A worked example: share of Pd replaced by Ir and the formation energy of NiPdSi (P-62m)

For NiPdSi (P-62m), we look for the share of Pd replaced by Ir that gives a formation energy of −0.568 eV/atom (within 0.007 eV/atom). Calculations with PBEsol in VASP 6.6.1 will tell us. We can only run the calculation at a fixed set of settings. These are 0, 33.3, 66.7 and 100 %.

Our starting point is 0 %. There the value is −0.698 eV/atom. We started at the extreme setting. The value was too low. So we can only move in one direction, and 66.7 % comes next. It gives −0.614 eV/atom. The last step went the right way, but not far enough. So we go further, to 100 %. It gives −0.566 eV/atom. This is within the tolerance, and the search ends. In total we made three runs. We can go one step further on paper. Interpolating between runs, −0.568 eV/atom exactly would come at about 98.6 %.

Here is the full list of runs. The order is the order of calculation.

```
share replaced (%)  formation energy (eV/atom)
0                                       −0.698
66.7                                    −0.614
100                                     −0.566
```